**Finding a crystal with a target maximum zone-centre phonon frequency without LO shift among crystals that contain cadmium**

This search targets a maximum zone-centre phonon frequency without LO shift of 192.46 cm⁻¹ (within 20.00 cm⁻¹) among 16 crystals that contain cadmium. I calculate candidates one by one with SevenNet-0 in SevenNet. The following table lists the mean atomic mass of all candidates, which is known beforehand.

| candidate | structure | mean atomic mass (u) |
|---|---|---|
| Ti2MnCdO6 | R3 | 35.91 |
| CaZn2CdO4 | Pm | 43.41 |
| CdHgTeS | R3m | 118.16 |
| Sc4CdPb | P-6m2 | 83.24 |
| ZnCdSi2O6 | C2/c | 33.00 |
| Cd3Pb3Te5S | Pmmm | 135.74 |
| ZnCdO2 | P-4m2 | 52.45 |
| LaGaCd | P-6m2 | 107.01 |
| SrCd2P2 | P-3m1 | 74.88 |
| Zn2Cd2SeS3 | P3m1 | 66.34 |
| CdSnO3 | Cm | 55.82 |
| MgCd3Se2S2 | Amm2 | 72.95 |
| LiCdF3 | cubic perovskite | 35.27 |
| Mn6GaCdC2 | P4/mmm | 53.58 |
| CdSnF4 | R-3m | 51.19 |
| RbCdBr3 | P6_3mc | 87.52 |

Among crystals that contain cadmium, a higher mean atomic mass has mostly gone with a lower maximum zone-centre phonon frequency without LO shift in earlier results, and I rely on this to choose among the candidates.

For the first candidate, ZnCdO2, the calculation gives 463.75 cm⁻¹. Since the value is too high, the next candidate should have a higher mean atomic mass. I take Sc4CdPb (83.24 u), which yields 193.98 cm⁻¹. This crystal is the one sought, as its value is close enough to 192.46 cm⁻¹ to meet the tolerance.